**Adjusting pressure to reach a chosen band gap in SiO2 (Cc)**

This search looks for the pressure at which SiO2 (Cc) reaches a band gap of 7.819 eV, within 0.030 eV. I ran the calculations with HSE06@PBE in GPAW 26.7.0. Structural relaxation was done separately, with r2SCAN, before these runs. The available settings are limited to 0, 3, 6 and 9 GPa, and I have no runs at any other value.

The first run, at 0 GPa, gave 7.532 eV. I started at the end of the available range and got a value that was too low. That leaves only the settings on one side, and I continued with 3 GPa, which gave 7.804 eV. The result lies within the tolerance of the target, so no further runs are needed.